Runs with PBE+D2 in ABINIT were carried out on MoS2 (P6_3/mmc) to find the strain along [1-100] under uniaxial stress that gives a minimum direct gap of 1.645 eV, within 0.007 eV. Before the values were calculated, the structures were relaxed with PBE+D3(BJ). The choice of setting is confined to -1.6, -0.8, 0, +0.8 and +1.6 %, as runs cannot be performed anywhere else.

A first run was made at -1.6 %, giving 1.779 eV. The first run used an extreme setting and gave too high a value. The search can therefore proceed in one direction only, and -0.8 % is selected next. The result is 1.742 eV. Drawing a straight line through the last two results gives about +1.30 % for the target. At +1.6 %, the nearest setting available, 1.641 eV was found. The value is accepted, since it falls within the tolerance of the target. The search ends after three runs.